Using the unnamed code with r2SCAN, we calculate the maximum zone-centre phonon frequency without LO shift of 9 crystals of space group P4/mmm that contain gold one at a time, until one reaches 152.5 cm⁻¹ within 2.0 cm⁻¹.

Each candidate's mean atomic mass is known beforehand and given below.

```
candidate  mean atomic mass (u)
InAg2Au                  131.88
InCu2Au                  109.72
InAuPd2                  131.16
La2CuAu                  134.58
GaAuTeSe                 118.32
CuAu                     130.26
InNi2Au                  107.29
AuPd2Sn                  132.13
AuPd                     151.69
```

Guiding the search is a trend seen earlier in crystals of space group P4/mmm that contain gold, whose members with a higher mean atomic mass mostly show a lower maximum zone-centre phonon frequency without LO shift. We start with InAg2Au, which gives 144.1 cm⁻¹. Below target, so we choose a lower mean atomic mass. CuAu (130.26 u) gives 191.4 cm⁻¹. Too high. Moving to a higher mean atomic mass, we try InAuPd2 (131.16 u) and get 178.2 cm⁻¹. After three runs, no untried candidate has a mean atomic mass between 131.16 u and 131.88 u, which is the range where the results and the search rule place the wanted crystal. Closest was InAg2Au, with 144.1 cm⁻¹.